The elastic constant C11 of crystals with the rock-salt structure: looking for a target value

The question in this section is which of 13 crystals with the rock-salt structure has an elastic constant C11 of 280.78 GPa, to within 10.00 GPa. The elastic constant C11 was calculated one candidate at a time with SevenNet-0 in SevenNet 0.13.0.

For each of the candidates, the mean nearest-neighbour distance is known from previous calculations. These values are given below.

\begin{tabular}{lr}
\hline
candidate & mean nearest-neighbour distance (Å) \\
\hline
ZrAs & 2.74 \\
CaSe & 2.98 \\
ZrN & 2.31 \\
LaS & 2.94 \\
GaN & 2.14 \\
ScBi & 3.02 \\
NbGe & 2.60 \\
TiN & 2.13 \\
ZrGe & 2.75 \\
VC & 2.08 \\
HfN & 2.27 \\
TaGe & 2.59 \\
SmS & 2.83 \\
\hline
\end{tabular}

Among crystals with the rock-salt structure, previous results show that the elastic constant C11 is mostly lower where the mean nearest-neighbour distance is larger, so the choice was guided by the mean nearest-neighbour distance.

First, GaN was calculated, and the result is 300.95 GPa.

The value is above the target, so the next candidate has a larger mean nearest-neighbour distance. This is ZrN (2.31 Å), which gives 467.15 GPa.

The result for ZrN moved away from the target, against the rule of thumb, so the mean nearest-neighbour distance is clearly not all that matters. The search continues below. Since the result is too high, I moved to ZrAs, whose mean nearest-neighbour distance is larger at 2.74 Å, and this gives 259.69 GPa.

The result falls short of the target, so NbGe was chosen for its smaller mean nearest-neighbour distance (2.60 Å). It gives 283.71 GPa.

The result is within the tolerance of the target, which means this is the crystal being looked for. The search took four runs.